### Biaxial strain in the (001) plane as a handle on the volume per atom of Y6ScAlN8 (C2/m)

In this exercise, the biaxial strain in the (001) plane is varied until the volume per atom of Y6ScAlN8 (C2/m) lies within 0.02 Å³ of 13.18 Å³. The volume per atom is calculated with PET-MAD-S 1.6+D3(BJ) in UPET. The settings that can be run are -1, -0.5, 0, +0.5 and +1 %, and nothing in between.

Starting at 0 %, the result is 13.37 Å³. So far the result is too high, and it is known that stretching a crystal usually gives it more volume. The search therefore continues with -1 % and obtains 13.18 Å³. That is close enough to 13.18 Å³ to lie within the tolerance, so the search stops after two runs.